Adjusting pressure to bring MnNiAsBr (P3m1) to a target maximum atomic spin moment

Target for MnNiAsBr (P3m1): a maximum atomic spin moment of 3.17 μB, within 0.03 μB. I vary the pressure and calculate each setting with PBEsol in VASP 6.6.1. My calculations are restricted to 0, 4, 8, 12 and 16 GPa, so the answer has to come from those runs.

First run at 16 GPa: 2.70 μB. The first run already sat at an end of the available settings and gave a value that is too low. Only one direction is left to try. I took 8 GPa, which gives 3.00 μB. Drawing a straight line through the last two results, I expect the target near 3.5 GPa. I run the closest setting, 4 GPa, and get 3.17 μB. That is inside the tolerance, and I need no further runs.